Goal: among 14 crystals that contain lanthanum, find one whose formation energy is −2.222 eV/atom, allowing 0.100 eV/atom either way. We run PBEsol in VASP for one candidate at a time. For each candidate the mean atomic mass is already available:

| candidate | mean atomic mass (u) |
|---|---|
| La3TiBi2O9 (Cmmm) | 68 |
| LaY2AlO6 (Cmc2_1) | 44 |
| LaAlP2 (P3m1) | 57 |
| La2TiFeO6 (R-3) | 48 |
| LaScAl2O6 (Fm-3m) | 33 |
| La4C4SO3 (Cm) | 57 |
| La2ScFeO6 (P4/mmm) | 47 |
| RbLaTiO4 (I4mm) | 48 |
| LaFePdGe2 (F222) | 89 |
| La2LuAlO6 (C2/m) | 58 |
| LaMn2Ni3 (P6/mmm) | 71 |
| LaGaO3 (I4/mcm) | 51 |
| La3PbS4 (Pm-3m) | 94 |
| LaTiSeO2 (P4/mmm) | 60 |

Among crystals that contain lanthanum, a higher mean atomic mass has mostly gone together with a higher formation energy in earlier results, which helps guide the choice here.

Our first calculation is for La2ScFeO6. The result is −2.949 eV/atom. The result is below the target, so we move to a higher mean atomic mass and try La2LuAlO6, at 58 u. It gives −3.462 eV/atom. The result for La2LuAlO6 moved away from the target, against the rule of thumb, so the mean atomic mass is not all that counts here. We carry on with the search. Since that falls short, we go for a higher mean atomic mass. LaMn2Ni3, with a mean atomic mass of 71 u, gives −0.102 eV/atom. A straight line through the last two results puts the target at a mean atomic mass of about 63 u. Of the candidates left, LaTiSeO2 comes nearest (60 u), and it gives −2.389 eV/atom. Since that falls short, we go for a higher mean atomic mass. La3TiBi2O9, with a mean atomic mass of 68 u, gives −2.271 eV/atom. La3TiBi2O9 meets the target with −2.271 eV/atom, close enough to −2.222 eV/atom. That took five runs.